Locating the pressure at which MgTiO3 (P4mm) reaches a set volume per atom

For MgTiO3 (P4mm), we look for the pressure at which the volume per atom equals 11.463 Å³ to within 0.100 Å³. Each run uses LDA in GPAW 26.7.0. Only the settings 0, 5, 10 and 15 GPa can be computed, and the search is restricted to them.

A first run at 0 GPa yields 11.732 Å³.

The current result is too high, and pressure lowers the volume per atom. The search accordingly continues with 5 GPa and obtains 11.102 Å³.

The search ends without a match. Settings 0 GPa and 5 GPa are neighbours, and their results enclose 11.463 Å³, yet both fall outside the tolerance. Closest is 0 GPa at 11.732 Å³. Linear interpolation puts the target near 2.1 GPa.